At what biaxial strain in the (001) plane does SnO2 (P4_2/mnm) reach a density of 7.076 g/cm³, to within 0.020 g/cm³? Calculations with rigid-ion Morse in LAMMPS answer this. We can run calculations at -2, -1, 0, +1 and +2 % and at no other settings.

The first run, at 0 %, gives 6.971 g/cm³. The current value is too low. It is known that stretching a crystal usually lowers its density, so -2 % is the sensible next step. The run at -2 % gives 7.162 g/cm³.

On a straight line through the two most recent points, the target would be met at about -1.1 %. The closest available setting, -1 %, gives 7.066 g/cm³. That is within the tolerance, and the search is complete.